Screening crystals of space group P1 by density

Among 11 crystals of space group P1, one with a density of 5.3 g/cm³ is sought, within 0.1 g/cm³. The density comes from PBE runs in VASP 6.6.1, one candidate after the other. For every candidate the mean atomic mass is known in advance:

| candidate | mean atomic mass (u) |
|---|---|
| Al5Co3Ni2 | 43 |
| SnO | 67 |
| As2Se | 76 |
| TiSi16 | 29 |
| NaI | 75 |
| RuH2Cl | 35 |
| Mg4Cd | 42 |
| TaSi2 | 79 |
| Zn3BeTe4 | 89 |
| MgSe | 52 |
| SiN2 | 19 |

Earlier results for crystals of space group P1 suggest that a higher mean atomic mass usually comes with a higher density. The search uses this.

The search starts with NaI, which gives 3.6 g/cm³. Below the target. Zn3BeTe4 has a higher mean atomic mass, 89 u, and gives 5.3 g/cm³. With 5.3 g/cm³, Zn3BeTe4 meets the target of 5.3 g/cm³.